### Selecting from crystals of three elements by Young's modulus

This search looks through 11 crystals of three elements for a Young's modulus of 163.82 GPa, within 7.00 GPa. I ran SevenNet-l3i5+D3(BJ) calculations in SevenNet 0.13.0 for one candidate after another.

The table below gives the mean nearest-neighbour distance of each candidate, taken from earlier calculations.

```
candidate  structure  mean nearest-neighbour distance (Å)
LuScO3           R3m                               2.0854
ScTaS6            Pm                               2.2936
Li6CdBr8       Fm-3m                               2.7283
GaInS3           R32                               2.4821
AgInTe2        I-42d                               2.7754
Ti2N2O        Cmc2_1                               1.8555
GaInS2           R3m                               2.4348
AlInO3           R3m                               1.9464
GdScO3          Pnma                               2.1279
Ca4PdS6         R-3c                               2.5700
YScF6          P-3m1                               2.1695
```

For crystals of three elements, earlier results show that a larger mean nearest-neighbour distance mostly goes with a lower Young's modulus, and I choose the next candidate on that basis. I started with YScF6 and obtained 112.12 GPa. To bring the value up, I picked AlInO3, with a smaller mean nearest-neighbour distance (1.9464 Å), and got 215.00 GPa. From a straight line through the last two results, the target lies at a mean nearest-neighbour distance of about 2.0574 Å. The run for LuScO3, the nearest remaining candidate at 2.0854 Å, gave 162.17 GPa. This is the crystal the search was meant to find, and no further candidates need checking.